We look for the strain along [0001] under uniaxial stress that brings the volume per atom of Sc2Al2InN5 (R-3m) to 10.488 Å³, allowing a tolerance of 0.010 Å³. The calculations use PBEsol in VASP. Calculations are available only at -1, 0, +1 and +2 %, so the answer has to be one of these settings.

A first calculation at 0 % yields 10.344 Å³. With the value too low, the relevant fact is that stretching a crystal usually gives it more volume. Accordingly the next run uses +1 %, giving 10.413 Å³. A linear estimate based on the last two results gives about +2.1 %. The closest setting available is +2 %, and there the result is 10.483 Å³. This lies within the tolerance, so 10.488 Å³ counts as reached after three runs in total.